# On the pressure required for a prescribed net spin moment per atom of Mn3Ge (P6_3/mmc)

This study seeks the pressure that brings the net spin moment per atom of Mn3Ge (P6_3/mmc) to 0.95 μB, within 0.01 μB, by means of PBEsol calculations with FLEUR. Runs could be performed exclusively at 0, 4, 8, 12 and 16 GPa, and no intermediate settings were considered.

We begin at 0 GPa, which gives 1.08 μB. A result that is too high at the outermost setting leaves only one direction open. The subsequent run therefore used 8 GPa, for which the value was 1.02 μB. A linear estimate based on the last two runs places the target near 17.3 GPa. The closest available setting is 16 GPa, which yields 0.95 μB. The result agrees with the target of 0.95 μB within the tolerance, which concludes the search.